I sought, among 12 crystals that contain aluminium, a crystal with a density of 6.679 g/cm³ within 0.300 g/cm³. The density was computed with r2SCAN in VASP 6.6.1, one candidate at a time.

To guide the search, I use the mean atomic mass, which is known for all candidates and given below.

```
candidate      structure  mean atomic mass (u)
Al2Ni5Pt          I4/mmm                  67.8
Sc3AlO             Pm-3m                  35.6
Zr2AlRh4Pb          R-3m                 103.5
AlBN2                 Cm                  16.5
AlCo2Si2           P-3m1                  40.2
AlGaBi2           Pmc2_1                 128.7
Ti6AlSiC4          P-6m2                  32.5
Y2Sc4AlIn3N10         C2                  43.5
AlIn3As4              Cm                  83.9
AlGa3TlN5            R3m                  51.1
Al5InP6               Cm                  36.3
Mg2Sc3AlO8          R-3m                  24.2
```

Among crystals that contain aluminium, a higher mean atomic mass has mostly gone together with a higher density in earlier results, and I let this guide my choice. I began with Mg2Sc3AlO8, for which the density comes out as 3.534 g/cm³. This is too low, so I turned to a crystal with a higher mean atomic mass: Al2Ni5Pt, whose mean atomic mass is 67.8 u. It gives 9.613 g/cm³. The straight line through the previous two points meets the target at a mean atomic mass near 46.8 u. I chose Y2Sc4AlIn3N10, at 43.5 u, as the nearest remaining candidate and found 5.928 g/cm³. On a linear estimate, the target corresponds to a mean atomic mass of about 48.5 u. Among the candidates not yet tried, AlGa3TlN5 is closest with 51.1 u. Its result is 6.894 g/cm³. With this, I have found the crystal sought. The search took four runs.